Target lattice parameter a of Cu2WSe2S2 (Fmm2): scan in pressure

At which pressure does Cu2WSe2S2 (Fmm2) reach a lattice parameter a of 7.522 Å, within 0.007 Å? This is determined by calculations with PBE+D3(BJ) in GPAW 26.7.0. The permitted settings are 0, 2, 4 and 6 GPa. No other values can be requested.

The search starts at 0 GPa, which gives 7.622 Å.

The current value is too high. Since pressure usually shortens the lattice parameters, the next setting is 4 GPa, which gives 7.526 Å. That lies within the tolerance, so no further runs are made.